### The volume per atom across crystals with the spinel structure that contain oxygen and the search for a match

The question here is which of 11 crystals with the spinel structure that contain oxygen has a volume per atom of 10.31 Å³ to within 0.10 Å³. We calculate the volume per atom candidate by candidate with PET-MAD-S 1.6, using UPET 0.3.1. We start from the mean atomic mass, known in advance for all candidates:

```
candidate	mean atomic mass (u)
Na2WO4	41.97
Na2MoO4	29.42
MgIn2O4	45.42
CdAl2O4	32.91
Mg2SiO4	20.10
LiTi2O4	23.81
ZnGa2O4	38.40
CaIn2O4	47.67
Mg2SnO4	33.05
V2GaO4	33.66
MgGa2O4	32.54
```

For crystals with the spinel structure that contain oxygen, earlier results indicate that the volume per atom is mostly larger where the mean atomic mass is higher. We rely on this when choosing candidates. The first candidate is CdAl2O4, with a volume per atom of 10.50 Å³. The value lies above the target, so we move to MgGa2O4, whose lower mean atomic mass of 32.54 u should help. It gives 10.37 Å³. This meets the target of 10.31 Å³ within the tolerance, so the search ends with this crystal.